For SiO2 (P4_12_12) I look for the share of Si replaced by Ge at which the formation energy comes to -2.49 eV/atom, within 0.06 eV/atom, using PBE calculations in VASP. The runs I have available cover 0, 25, 50, 75 and 100 % and nothing in between.

I begin at 100 %, which gives -1.61 eV/atom.

My first run used a setting at one end of the range, and the value came out too high. That leaves settings on one side only, so I try 50 % next, which gives -2.20 eV/atom.

If the value changed linearly, the target would be reached at about 25 %. The closest available setting is 25 %. It gives -2.50 eV/atom.

This is near enough to -2.49 eV/atom, and the search is finished.